Finding the share of S replaced by Se that gives K2S3 (Cmc2_1) a desired lattice parameter a

For K2S3 (Cmc2_1), the share of S replaced by Se is sought at which its lattice parameter a comes to 7.4685 Å, within 0.0200 Å, by means of PET-MAD-S 1.6 calculations performed with UPET. Calculations are available only at 0, 33.3, 50 and 83.3 %, so the answer can be given only in terms of these settings.

The search begins at 83.3 %, where the calculation yields 7.6915 Å. With the first run at one end of the range producing a value that was too high, only settings lying on one side were left to examine. Of these, 50 % came next, and the result was 7.5721 Å. From a straight line through the last two results, the target should be reached at about 21 %, and the run at the nearest available setting, 33.3 %, yields 7.4585 Å. Since this agrees with the target of 7.4685 Å within the tolerance, no further runs are needed.

For reference, the table that follows lists every run discussed so far, arranged in the sequence in which it was performed.

```
share replaced (%)   a (Å)
83.3                7.6915
50                  7.5721
33.3                7.4585
```